### Setting the pressure to reach a target mean nearest-neighbour distance in WS2 (P6_3/mmc)

At which pressure does the mean nearest-neighbour distance of WS2 (P6_3/mmc) come to 2.405 Å, within 0.001 Å? We answered this with r2SCAN+rVV10 calculations in VASP. Only 0, 2, 4 and 6 GPa are available as settings for the runs.

We started at 2 GPa. This gives 2.399 Å.

It is known that pressure usually brings the atoms closer together. The result so far was too low, so the next setting was 0 GPa. This gave 2.405 Å. The target was 2.405 Å, and this result is within the tolerance. The search ended after two runs.